We look for the pressure at which LuWAs3 (R-3c) has a lattice parameter a of 7.23 Å. A result within 0.01 Å of this counts as a match. All runs use PET-OMAD-S in UPET 0.3.1. Only the following settings are open to us for calculations: 0, 2, 4 and 8 GPa. Any answer must come from one of these.

As a starting point we choose 8 GPa, and the calculation gives 7.16 Å.

The value so far is too low. We know that pressure usually shortens the lattice parameters, so the next setting should lie on the side this points to. We try 4 GPa, which gives 7.18 Å.

The last step went the right way but not far enough, so the next run is at 2 GPa, further on. It gives 7.20 Å.

A straight line through the last two runs reaches the target at about -1.0 GPa. The nearest setting available is 0 GPa, and it gives 7.23 Å.

This run, at 0 GPa, gives 7.23 Å and so meets the target. We are done after four runs.